Setting the share of Zr replaced by Nb to reach a chosen linear thermal expansion coefficient at 300 K in ZrB2 (P6/mmm)

For ZrB2 (P6/mmm), we search for the share of Zr replaced by Nb that brings the linear thermal expansion coefficient at 300 K to 5.20 ×10⁻⁶/K. A result within 0.05 ×10⁻⁶/K counts as a match. The method is PBEsol, and the program is VASP. Only the following settings are possible for the runs: 0, 33.3, 66.7 and 100 %.

At 100 %, the first run gives 5.59 ×10⁻⁶/K. The search started at one end of the range, and the result was too high. That leaves only the settings on one side. I chose 33.3 % for the next run. The result was 4.90 ×10⁻⁶/K.

From the last two runs, a straight line puts the target near 62 %. We use 66.7 %, which is nearest. This gives 5.23 ×10⁻⁶/K. This result is within the tolerance. The search took three runs in total.